## Tuning the maximum gap near the Fermi level of Si5SnC6 (Cm) by share of C replaced by B

The aim was to find the share of C replaced by B at which the maximum gap near the Fermi level of Si5SnC6 (Cm) reached 1.68 eV, within 0.06 eV. This was done with PBEsol calculations in VASP 6.6.1. The calculations were restricted to the settings 0, 5.56, 8.33 and 16.67 %, and no other values were accessible.

The first run, at 0 %, gave 1.90 eV.
At the outermost setting the value was too high. This left the settings on one side only, and of these 8.33 % was taken next. It gave 1.56 eV.
A straight line through the last two runs reached the target at about 5.4 %. The nearest available setting was 5.56 %, which gave 1.70 eV.
The search was therefore finished, having reached 1.68 eV within the tolerance.